We search 11 crystals that contain lanthanum for a formation energy of -3.379 eV/atom, within 0.100 eV/atom, with one PBE calculation in Quantum ESPRESSO 7.5 per candidate.

The volume per atom of each candidate, known from earlier calculations, is listed below.

| candidate | structure | volume per atom (Å³) |
|---|---|---|
| LaSiGe | I-4m2 | 23.10 |
| LaMoGe3 | P6_3/mmc | 20.10 |
| LaTaPb2O6 | P4/mmm | 16.58 |
| La2YAl3O9 | P-3m1 | 10.85 |
| NaLaVO4 | I4mm | 12.59 |
| LaNiBN | P4/nmm | 13.13 |
| LaAl6 | Pm-3m | 31.93 |
| La2ZnNiSe6 | R-3 | 23.00 |
| KLaHfTiO6 | F-43m | 13.11 |
| LaYO3 | P2_1/m | 15.14 |
| LaYO3 | P3m1 | 15.26 |

Previous results for crystals that contain lanthanum link a larger volume per atom mostly to a higher formation energy, and the choice is based on this.

We start with LaAl6, whose formation energy comes out as 0.507 eV/atom.

Too high. The next candidate has a smaller volume per atom: LaYO3 (P2_1/m), at 15.14 Å³, gives -3.435 eV/atom.

This result is within tolerance of the target, so this is the crystal sought.